Among 13 crystals of four elements, we looked for a crystal whose mean nearest-neighbour distance came to 2.433 Å, to within 0.020 Å, running r2SCAN in VASP for one candidate at a time. What we knew going in was the mean atomic mass of each candidate, shown below.

```
candidate    structure  mean atomic mass (u)
MgZn3Cd4O8          P1                  49.9
La2ScTiO6        Fm-3m                  46.7
GaIn3As3N         Pmm2                  81.6
ZrCr2CN2          I4mm                  39.2
Cd5TeSe2S2       I-4m2                  91.2
GaIn2B2P5          R3m                  47.6
CdCu2GeS4       Pmn2_1                  55.0
ZrHf2CN2            Pm                  81.4
Fe3Ni2AgPt6       C2/m                 130.3
NaSrTa2O6         Cmmm                  56.9
Sr2LiAuO4       P4/mmm                  55.4
CuBiSeO         P4/nmm                  91.9
BeAg2SiS4          I-4                  47.6
```

We relied on a trend from earlier results for crystals of four elements: a higher mean atomic mass mostly came with a larger mean nearest-neighbour distance.

We started with CdCu2GeS4, which gave 2.295 Å. With the result below the target, we chose ZrHf2CN2, which had a higher mean atomic mass at 81.4 u, and got 2.271 Å. The result for ZrHf2CN2 moved away from the target, against the rule of thumb, so mean atomic mass was not all that mattered. We went on with the search. To bring the value up, the next pick had a higher mean atomic mass. It was CuBiSeO, whose mean atomic mass was 91.9 u, and the result was 2.415 Å. So this crystal was the one, and the search ended.